At which strain along [010] under uniaxial stress does the mean nearest-neighbour distance of La3Al2FeO9 (Cmmm) reach 2.050 Å, within 0.001 Å? We answer this with r2SCAN calculations in VASP. We can only run the calculations at -1.6, -0.8, 0, +0.8 and +1.6 %.

First run: 0 %, giving 2.042 Å.
The current value is too low, and stretching a crystal usually moves its atoms apart. We therefore try +1.6 % and get 2.050 Å.
The result meets the tolerance. We stop here.